## Tuning the band gap of Rb2Se (antifluorite) through the share of Se replaced by Te

The aim of this part of the work was to locate the share of Se replaced by Te for which the band gap of Rb2Se (antifluorite) equals 1.895 eV within a tolerance of 0.004 eV. The calculations were carried out with PBEsol in VASP. Since runs are possible only at 0, 33.3, 66.7 and 100 %, the answer is restricted to these values.

The first calculation, at 0 %, gives 1.808 eV. The opening run used an extreme setting and fell short of the target. This left settings on only one side to test, so 33.3 % was tried next and yielded 1.823 eV. The direction of the last step was correct, but its size was insufficient. A run further along, at 66.7 %, gives 1.853 eV. The last step moved the value in the right direction but not far enough, so we continued to 100 %, which gives 1.897 eV. The result is thus within the tolerance, and the search concluded after four runs in total. If one interpolates between the runs, the target of exactly 1.895 eV is reached near 98.5 %.